### Search among crystals that contain potassium for a target formation energy

Calculations with WC in SIESTA 5.4.2 are made for one candidate at a time, to find which of 12 crystals that contain potassium has a formation energy of −1.1757 eV/atom within 0.1000 eV/atom.

Values of the mean atomic mass are known for all candidates and are summarised below.

| candidate | mean atomic mass (u) |
|---|---|
| KLaSn2O6 (P4/mmm) | 51.14 |
| K4NaCl5 (R-3m) | 35.66 |
| KSrTi2O6 (P4/mmm) | 31.84 |
| K3BrCl2 (Immm) | 44.68 |
| KYHf2Te6 (Amm2) | 125.06 |
| KLiNb2O6 (R3) | 32.78 |
| KBiO2 (R-3m) | 70.02 |
| K2Na2PCl (Pmn2_1) | 31.77 |
| K4ZnBi2 (C222_1) | 91.39 |
| K4CdP2 (R-3m) | 47.25 |
| KMg2ScF8 (Cm) | 23.72 |
| KLiCu2Te2 (P-3m1) | 71.39 |

It is known from earlier results for crystals that contain potassium that the formation energy is mostly higher when the mean atomic mass is higher. The search is directed accordingly. A formation energy of −2.6546 eV/atom is obtained for the first candidate, KLiNb2O6. The result falls short of the target, and a candidate with a higher mean atomic mass is therefore chosen, namely KLiCu2Te2 (71.39 u). It yields −0.5321 eV/atom. With a straight line through the last two results, the target is placed at a mean atomic mass of about 59.68 u. Of the candidates left, KLaSn2O6 is nearest, at 51.14 u, and the result is −2.1886 eV/atom. A straight line through the last two results places the target at a mean atomic mass of about 63.52 u. Of the remaining candidates, KBiO2 comes nearest (70.02 u) and gives −1.4210 eV/atom. No crystal was found. To reach −1.1757 eV/atom, a mean atomic mass between 70.02 u and 71.39 u would be required according to the results and the search rule, and no untried candidate has one. The value for KBiO2, −1.4210 eV/atom, came closest.